I look for the biaxial strain in the (0001) plane at which the in-plane stress of HfSeS (P3m1) comes to 0.622 GPa, within 0.200 GPa, using MACE-MPA-0+D3(BJ) in MACE 0.3.16. Only the settings -1, -0.5, +0.5 and +1 % can be calculated here.

The first run, at -0.5 %, gives -0.777 GPa. Because more stretching needs more tensile stress and the current value is too low, the next setting to try is +0.5 %. It gives 0.745 GPa. This is within the tolerance, so I stopped after two runs.